**Identification of a crystal with a specified volume per atom among crystals that contain lithium**

From a set of 8 crystals that contain lithium, a crystal with a volume per atom of 10.5 Å³, allowing a deviation of 0.4 Å³, is to be found. Each candidate is calculated individually in SIESTA at the AM05 level.

The candidates are listed below together with their mean atomic mass, which is known beforehand.

| candidate | structure | mean atomic mass (u) |
|---|---|---|
| LiAlSn | half-Heusler | 50.9 |
| Li2NbSbO6 | Amm2 | 32.5 |
| Li2NbBiSe6 | R-3 | 79.0 |
| Li2AuBi | F-43m | 105.0 |
| Li2NbBiS6 | R-3 | 50.8 |
| LiTi2S4 | spinel | 33.0 |
| LiO | P4_2/mmc | 11.5 |
| Li2ZrMoO6 | R3 | 29.7 |

Among crystals that contain lithium, earlier results show that the volume per atom is mostly larger where the mean atomic mass is higher. The candidates are chosen with this in mind.

1. A first calculation is made for Li2AuBi, yielding 19.1 Å³.
2. This result is above the target, so a crystal with a lower mean atomic mass is taken next: LiAlSn, whose mean atomic mass is 50.9 u. It gives 22.0 Å³.
3. Contrary to expectation, LiAlSn gives a value further from the target. This indicates that the mean atomic mass is not all that counts, and further candidates are considered. A lower mean atomic mass is sought in the next candidate because the last result lies above the target. This leads to LiO, with 11.5 u, which gives 10.7 Å³.

This crystal is therefore accepted as the one looked for, and the search is concluded.